Search for the biaxial strain in the (001) plane that gives In5CuSe8 (P-42m) a target density

For In5CuSe8 (P-42m), the biaxial strain in the (001) plane is varied until the density equals 5.59 g/cm³ within 0.01 g/cm³. All runs use PET-OMAD-S in UPET. No settings other than -2, -1, 0, +1 and +2 % are available for runs.

The search begins at 0 %, which gives 5.54 g/cm³. The value so far is too low. Since stretching a crystal usually lowers its density, −2 % was run next. It gave 5.64 g/cm³. A straight line through the last two runs reaches the target at about −1.0 %. The nearest available setting, −1 %, gives 5.59 g/cm³. This result lies within the tolerance, so no further runs are needed. Total: three runs.